For VMoS4 (P-6m2), the biaxial strain in the (0001) plane is sought at which the maximum atomic spin moment equals 0.49 μB within 0.01 μB. All runs use PBE+D3(BJ) in the unnamed plane-wave code. Calculations are available only at the following settings: -2.4, -1.6, -0.8 and 0 %.

The search begins at 0 %, with a result of 0.62 μB. Too high a value at the very first setting, which lies at one end of the range, leaves settings on one side only. Of these, -1.6 % is tried next and gives 0.54 μB. The last two runs, joined by a straight line, point to roughly -2.60 %. -2.4 % is the closest setting available and yields 0.49 μB. The search is complete after three runs, since the result lies within the tolerance.